Suppose we want the mean nearest-neighbour distance of Sr2TiNbO6 (P4/mmm) to be 2.1532 Å, give or take 0.0007 Å. What biaxial strain in the (001) plane is needed? Calculations with PBE, using VASP, will tell us. Each calculation has to use one of the settings listed here: 0, +0.75, +1.5 and +2.25 %.

A first run at 0 % returns 2.1489 Å. So far the value is too low. Since stretching a crystal usually moves its atoms apart, the next setting to try is +0.75 %, which gives 2.1534 Å. That falls within the tolerance, and the search is complete.